Using VASP 6.6.1 with PBE, we search for the biaxial strain in the (0001) plane at which the density of Al2GaInO6 (R3) comes to 5.338 g/cm³ within 0.010 g/cm³. We can run calculations at -1, 0, +1 and +2 %, and at no other settings.

Our first run is at 0 % and gives 5.485 g/cm³. It is well established that stretching a crystal usually lowers its density. With the current value too high, the sensible next choice is +2 %, and it yields 5.340 g/cm³. This is close enough to the target of 5.338 g/cm³, within the tolerance, and the search ends after two runs.